To find where the minimum direct gap of SiO2 (rutile) equals 5.335 eV within 0.030 eV, we vary the biaxial strain in the (001) plane and calculate each setting with LDA (VWN) in FLEUR MaX-R8.1. The calculations start from structures relaxed with PBE. We compute this quantity only at -2, -1, 0, +1 and +2 %.

The first run, at 0 %, gives 5.015 eV. This lies below the target, and one point cannot show how the value changes, so a second run follows at -1 %. It gives 5.175 eV. A linear estimate from the last two runs puts the target near -2.0 %, so we run at -2 %, the closest available setting, and obtain 5.346 eV. This run satisfies the tolerance and completes the search.